Goal: one of 15 crystals that contain chromium with a formation energy of -2.2150 eV/atom, within 0.1000 eV/atom. Candidates are calculated singly with PBEsol in VASP 6.6.1.

Earlier calculations provide the mean nearest-neighbour distance for all candidates, as follows.

```json
[
  {"candidate": "CrWMoN3", "structure": "P3m1", "mean nearest-neighbour distance (Å)": 2.101},
  {"candidate": "MnCrSeS", "structure": "P3m1", "mean nearest-neighbour distance (Å)": 2.478},
  {"candidate": "CrAlWC", "structure": "P6_3mc", "mean nearest-neighbour distance (Å)": 2.168},
  {"candidate": "NbCrO4", "structure": "Cmmm", "mean nearest-neighbour distance (Å)": 1.967},
  {"candidate": "Sr2TiCrO6", "structure": "P4/mmm", "mean nearest-neighbour distance (Å)": 2.069},
  {"candidate": "Cr3P4", "structure": "Immm", "mean nearest-neighbour distance (Å)": 2.318},
  {"candidate": "CrAlMo4N6", "structure": "R3", "mean nearest-neighbour distance (Å)": 2.065},
  {"candidate": "CrSbO3", "structure": "R3c", "mean nearest-neighbour distance (Å)": 1.988},
  {"candidate": "Zn2CrFe", "structure": "P4/mmm", "mean nearest-neighbour distance (Å)": 2.540},
  {"candidate": "CrSi2", "structure": "P6_222", "mean nearest-neighbour distance (Å)": 2.453},
  {"candidate": "MgCrO4", "structure": "Cmcm", "mean nearest-neighbour distance (Å)": 1.713},
  {"candidate": "CrW2O9", "structure": "Cmmm", "mean nearest-neighbour distance (Å)": 1.850},
  {"candidate": "Cr2PdRu", "structure": "P4/mmm", "mean nearest-neighbour distance (Å)": 2.584},
  {"candidate": "CrRe2MoO12", "structure": "P4mm", "mean nearest-neighbour distance (Å)": 1.796},
  {"candidate": "TiTaCrN3", "structure": "P-3m1", "mean nearest-neighbour distance (Å)": 2.094}
]
```

For crystals that contain chromium, earlier results link a larger mean nearest-neighbour distance to a higher formation energy in most cases. I pick candidates with this in mind.

The first candidate is CrSi2, with a formation energy of -0.4698 eV/atom.

The result is above the target. Next is CrSbO3, with a smaller mean nearest-neighbour distance of 1.988 Å, which gives -1.6120 eV/atom.

A linear estimate from the last two results gives a mean nearest-neighbour distance of roughly 1.743 Å. The closest remaining candidate is MgCrO4 (1.713 Å), which yields -2.2094 eV/atom.

This crystal meets the target, and I end the search.